Exercise: which of 11 crystals that contain scandium has an effective electron mass of 1.81 mₑ, within 0.06 mₑ? The effective electron mass is calculated one candidate at a time with LDA in VASP 6.6.1. The minimum direct gap of each candidate is known from earlier calculations and is listed below.

| candidate | structure | minimum direct gap (eV) |
|---|---|---|
| Sc2AlGa2N5 | R3m | 1.3 |
| ScAlO3 | R-3c | 4.0 |
| ScSbTeSe2 | R3m | 0.6 |
| Y2Sc4InN7 | Cm | 0.9 |
| LaScAlInO6 | R3 | 3.0 |
| LuScAl2O6 | P-3m1 | 4.4 |
| Sc2TiZnO6 | R3 | 3.4 |
| ScGaIn2O6 | R3 | 2.7 |
| ScAlGaInO6 | R3 | 3.3 |
| LuScO3 | P3m1 | 4.3 |
| Sc3GaO6 | R3 | 4.4 |

The choice is guided by a trend seen in earlier results for crystals that contain scandium: a larger minimum direct gap mostly comes with a larger effective electron mass.

A first calculation, for ScGaIn2O6, yields an effective electron mass of 0.29 mₑ.

This is too low, so a crystal with a larger minimum direct gap is tried next: Sc3GaO6, whose minimum direct gap is 4.4 eV. It gives 1.79 mₑ.

The condition is satisfied, and the search is complete after two runs.